**Which of the films with (110) faces has the wanted work function**

Among 10 films with (110) faces, the aim is one with a work function of 3.831 eV, within 0.100 eV. Candidates are calculated one after another with optB88-vdW in SIESTA.

Previous calculations provide the mean nearest-neighbour distance for all candidates, as follows:

```
candidate      crystal structure                              film  mean nearest-neighbour distance (Å)
ZnCu(110)              CsCl type                            12.3 Å                                 2.55
IrTe2(110)                  C2/m                             9.3 Å                                 2.62
RhO2(110)                 rutile                            12.7 Å                                 1.96
NiPtRu2(110)                Pmmm                             6.5 Å                                 2.55
TiMoSi2(110)              P2_1/m                             9.2 Å                                 2.48
CoNiCu(110)                 Imm2                            10.1 Å                                 2.45
Ge5Sn5F4(110)                  –  11 Å, H-capped, F at the surface                                 2.23
YSb(110)               rock salt                             6.5 Å                                 3.05
CdAg2(110)                  Immm                             9.8 Å                                 2.95
Ni3Sn4(110)                 C2/m                             7.6 Å                                 2.57
```

The choice of candidates rests on earlier results for films with (110) faces: those with a larger mean nearest-neighbour distance mostly have a smaller work function. ZnCu(110) comes first. The calculation gives 4.452 eV. Since the value is too high, the next choice is IrTe2(110), whose mean nearest-neighbour distance is larger at 2.62 Å. The result is 5.103 eV. Against the rule of thumb, IrTe2(110) moved the value away from the target. The mean nearest-neighbour distance evidently does not decide alone. I continued from there. Since the value is too high, the next choice is CdAg2(110), whose mean nearest-neighbour distance is larger at 2.95 Å. The result is 4.463 eV. The result is above the target, so I took YSb(110), with a larger mean nearest-neighbour distance of 3.05 Å. It gives 3.797 eV. This is the crystal I was looking for, so the search ends here.